### Searching crystals of space group Cm for a wanted band gap

Among 14 crystals of space group Cm, we look for a band gap of 2.65 eV. A deviation of up to 0.08 eV is accepted. Candidates are calculated one by one with LDA, using GPAW. Before these calculations, the structures had been relaxed with PBEsol. Known in advance: the mean atomic mass of each candidate. Here it is:

| candidate | mean atomic mass (u) |
|---|---|
| Ta3Nb2N5 | 79.9 |
| AlGa3O6 | 33.2 |
| Si2Ge5C3 | 45.5 |
| YSc3Ga2N6 | 37.3 |
| ScGaIn2N4 | 50.0 |
| Al2In3As4P | 72.9 |
| Sc2AlGa3P3N3 | 38.4 |
| GaAlSb2 | 85.1 |
| Si2Sn | 58.3 |
| Ga4InBN6 | 40.7 |
| MgZn2CdTe4 | 97.2 |
| Zn6TeSe3S2 | 68.4 |
| Au5PS4Cl2 | 101.2 |
| AlSb | 74.4 |

Earlier results for crystals of space group Cm show that a higher mean atomic mass mostly goes with a smaller band gap. This guides the choice.

For ScGaIn2N4, the first candidate, the band gap is 1.01 eV. Too low. We move to a lower mean atomic mass and pick AlGa3O6, whose mean atomic mass is 33.2 u. This gives 2.65 eV. The result is within the tolerance of the target. We have found the crystal.